Among 15 crystals of four elements, we look for one whose band gap lies within 0.10 eV of 2.63 eV. The calculations use GPAW at the PW91 level, one candidate at a time. Structural relaxation was carried out separately, using r2SCAN, before the properties were calculated.

For all candidates, the mean atomic mass is available in advance:

| candidate | mean atomic mass (u) |
|---|---|
| Rb2PbPBr (Cmmm) | 98 |
| Y3Sc3AlN7 (Cm) | 38 |
| Sc3Al2BN6 (P3m1) | 24 |
| CaMg2CdTe4 (Cm) | 89 |
| AlGa3In2Sb6 (Cm) | 100 |
| KNb2CuO6 (R32) | 38 |
| Zn2Cd2HgTe5 (Cm) | 119 |
| Ti2TaNbRu4 (P4/mmm) | 97 |
| Cs2PbPBr (Cmmm) | 117 |
| Al2Ga2SbAs3 (P3m1) | 67 |
| SrCaOsH6 (F-43m) | 36 |
| Hg2PbTe2Se (Imm2) | 157 |
| ZrTi2Pb3O9 (Cmmm) | 64 |
| KLiNb2O6 (R3m) | 33 |
| InCuAgAu (Pmm2) | 121 |

Among crystals of four elements, a higher mean atomic mass has mostly gone with a smaller band gap in earlier results. The search uses this to decide which candidate to try.

The first candidate is Y3Sc3AlN7, with a calculated band gap of 0.31 eV.

The last result is short of the target, so the search moves to Sc3Al2BN6, which has a lower mean atomic mass (24 u). It returns 2.68 eV.

This is the crystal the search was looking for, so it ends here.